## Finding a match in minimum direct gap among crystals that contain zinc

I wanted one of 10 crystals that contain zinc with a minimum direct gap of 1.82 eV, within 0.08 eV. The candidates were calculated one by one with SCAN+rVV10 in VASP 6.6.1. The structures themselves come from an earlier relaxation with r2SCAN, not with the method used here.

The table lists the mean atomic mass of each candidate, which was known beforehand:

| candidate | mean atomic mass (u) |
|---|---|
| CdZnS2 (Pmn2_1) | 60.5 |
| ZnGa2In2CdO8 (Pm) | 48.2 |
| Zn2SiSnO6 (R3) | 37.4 |
| ZnCdSe2 (Pmn2_1) | 83.9 |
| Mg4ZnO5 (I4/mmm) | 24.3 |
| ZnIn4P4S (R3m) | 68.1 |
| TiZnCu2Se4 (I-42m) | 69.5 |
| ZnCdO2 (Pmn2_1) | 52.4 |
| ZnCdTe2 (Pmn2_1) | 108.2 |
| ZrZnCu2Se4 (I-42m) | 74.9 |

Earlier results for crystals that contain zinc show that a higher mean atomic mass mostly goes with a smaller minimum direct gap, so that's a useful guide for picking the next candidate.

1. The first calculation is for Mg4ZnO5. It gives 4.40 eV.
2. That's too high, so next is a crystal with a higher mean atomic mass: ZrZnCu2Se4, at 74.9 u. It gives 0.98 eV.
3. Drawing a straight line through the previous two points, the target should be near a mean atomic mass of 62.5 u. The nearest remaining candidate is CdZnS2, at 60.5 u, which gives 1.88 eV.

This crystal fits 1.82 eV, which means the search is over after three runs.